## Search of films that contain aluminium for a set value of minimum direct gap

A minimum direct gap of 3.071 eV, to within 0.090 eV, is sought among 12 films that contain aluminium. Each candidate in turn is calculated with PBEsol in GPAW. Previous calculations give the mean nearest-neighbour distance for each of the candidates. These values are set out in the table that follows.

```json
[
  {"candidate": "Al4AsP3(010)", "crystal structure": "Cm", "film": "3.9 Å", "mean nearest-neighbour distance (Å)": 2.314},
  {"candidate": "Al2BP3(100)", "crystal structure": "I-4m2", "film": "3.6 Å", "mean nearest-neighbour distance (Å)": 2.108},
  {"candidate": "AlGa4As5(100)", "crystal structure": "Imm2", "film": "8.1 Å", "mean nearest-neighbour distance (Å)": 2.446},
  {"candidate": "LiAlS2(11-20)", "crystal structure": "R3m", "film": "11.3 Å", "mean nearest-neighbour distance (Å)": 2.228},
  {"candidate": "Al2SiO5(001)", "crystal structure": "Cmcm", "film": "9.1 Å", "mean nearest-neighbour distance (Å)": 1.735},
  {"candidate": "Sc2AlN3(001)", "crystal structure": "Immm", "film": "9.2 Å", "mean nearest-neighbour distance (Å)": 2.051},
  {"candidate": "Al2SbAs(11-20)", "crystal structure": "P3m1", "film": "8.4 Å", "mean nearest-neighbour distance (Å)": 2.491},
  {"candidate": "AlN(110)", "crystal structure": "zinc blende", "film": "10.8 Å", "mean nearest-neighbour distance (Å)": 1.861},
  {"candidate": "AlIn2Sb2P(010)", "crystal structure": "Imm2", "film": "4.4 Å", "mean nearest-neighbour distance (Å)": 2.574},
  {"candidate": "Al2O3(001)", "crystal structure": "C2/m", "film": "5.5 Å", "mean nearest-neighbour distance (Å)": 1.759},
  {"candidate": "AlGa3Sb4(11-20)", "crystal structure": "P3m1", "film": "10.8 Å", "mean nearest-neighbour distance (Å)": 2.632},
  {"candidate": "Ga3AlAs4(11-20)", "crystal structure": "P3m1", "film": "10.0 Å", "mean nearest-neighbour distance (Å)": 2.442}
]
```

The choice is guided by earlier results for films that contain aluminium: within that group, those with a larger mean nearest-neighbour distance mostly show a smaller minimum direct gap. The first candidate is Al2SiO5(001), with a minimum direct gap of 5.200 eV. The result is above the target, which points to a crystal with a larger mean nearest-neighbour distance. LiAlS2(11-20), whose mean nearest-neighbour distance is 2.228 Å, gives 2.344 eV. A straight line through the last two results puts the target at a mean nearest-neighbour distance of about 2.103 Å. Of the candidates left, Al2BP3(100) comes closest (2.108 Å), and it gives 1.599 eV. This goes against the rule of thumb: Al2BP3(100) lies further from the target, showing that mean nearest-neighbour distance is not the whole story. The search goes on. Since the result falls short of the target, Al2O3(001) is chosen next for its smaller mean nearest-neighbour distance of 1.759 Å. Its value is 3.008 eV. The crystal sought has therefore been found, after four runs.